Calculations at the PBEsol level in VASP 6.6.1 are used here to find at which pressure the lattice parameter a of LuCrO3 (Pnma) equals 5.4488 Å, within 0.0020 Å. We can run the calculations at 0, 3, 6 and 9 GPa, and at no other settings.

A first run at 0 GPa comes out at 5.4780 Å.

The value so far is too high. Because pressure usually shortens the lattice parameters, the next run uses 6 GPa, which gives 5.4495 Å.

The search is complete after two runs, since the value meets the tolerance.